Here the aim is to find, among 11 crystals that contain tantalum, one with a maximum zone-centre phonon frequency without LO shift of 423 cm⁻¹, within 20 cm⁻¹. The calculations use PET-OMAD-S in UPET 0.3.1 and cover one candidate at a time.

Earlier calculations give the mean nearest-neighbour distance for every candidate. They are listed below.

```
candidate    structure  mean nearest-neighbour distance (Å)
Hf3Ta2Nb2N7        R3m                               2.2009
Ta5P6         P6_3/mcm                               2.4887
Ta2Rh           I4/mcm                               2.6397
TaWBC            P-6m2                               2.1422
TaNb2P3          P-6m2                               2.5213
Ba2TaInO6       P4/mmm                               2.1762
TaMo2           I4/mmm                               2.7245
TiTa2W2C5         C2/m                               2.1398
Ta3B3N8            P-6                               1.6863
HfTa2NbC4         P2/m                               2.2267
HfTiTa2Si8          Pm                               2.5150
```

Among crystals that contain tantalum, the mean nearest-neighbour distance and the maximum zone-centre phonon frequency without LO shift mostly move in opposite directions. So a larger mean nearest-neighbour distance points to a lower maximum zone-centre phonon frequency without LO shift. This guides the next choice.

1. First, Ta3B3N8 is calculated. The result is 1054 cm⁻¹.
2. This lies above the target. A crystal with a larger mean nearest-neighbour distance is tried next: Ta5P6, at 2.4887 Å. The result is 423 cm⁻¹.

So this crystal meets the target of 423 cm⁻¹. The search stops.